EAM calculations in LAMMPS 22 Jul 2025 locate the pressure that gives Ru (hcp) a lattice parameter c of 4.2780 Å, within 0.0009 Å. We can run calculations only at 0, 2.5, 5 and 10 GPa.

We start at 0 GPa and obtain 4.2876 Å. The current result is too high, and pressure usually shortens the lattice parameters. The search therefore tries 2.5 GPa next and obtains 4.2804 Å.

Progress is in the right direction but insufficient, so we push on to 5 GPa. This gives 4.2761 Å. The search ends without a match. Settings 2.5 GPa and 5 GPa are neighbours and bracket the target of 4.2780 Å, yet both results fall outside the tolerance. Setting 5 GPa comes closest with 4.2761 Å. Linear interpolation between the two places the target at about 3.9 GPa.